Finding the share of Zr replaced by Hf at which ZrC (rock salt) reaches a target longitudinal speed of sound

I looked for the share of Zr replaced by Hf that brings the longitudinal speed of sound of ZrC (rock salt) to 6.18 km/s, within 0.10 km/s, using PET-OMAD-S in UPET and trying one setting after another. Bear in mind that the calculations can be set up at 0, 25, 50, 75 and 100 % and at no other settings.

The first run, at 25 %, gave 7.11 km/s. Since the result was too high and one point alone gives no direction, I added a run at 50 %, which came out at 6.57 km/s. Drawing a straight line through the last two results puts the target at roughly 68 %. The closest setting I could use was 75 %, and there the result was 6.14 km/s. Since this lies within the tolerance, the search was complete after three runs.